Biaxial strain in the (001) plane and the density of Si4GeC5 (I-4m2)

Question: at which biaxial strain in the (001) plane does the density of Si4GeC5 (I-4m2) reach 3.82 g/cm³, within 0.01 g/cm³? Calculations with LDA in VASP answer it. Only the following settings are available: 0, +0.8, +1.6 and +2.4 %.

The search begins at +2.4 %, with a result of 3.75 g/cm³.

Because stretching a crystal usually lowers its density and the current value is too low, the next setting to try is +0.8 %. This yields 3.82 g/cm³. The target was 3.82 g/cm³. This result is within the tolerance, so the search ends.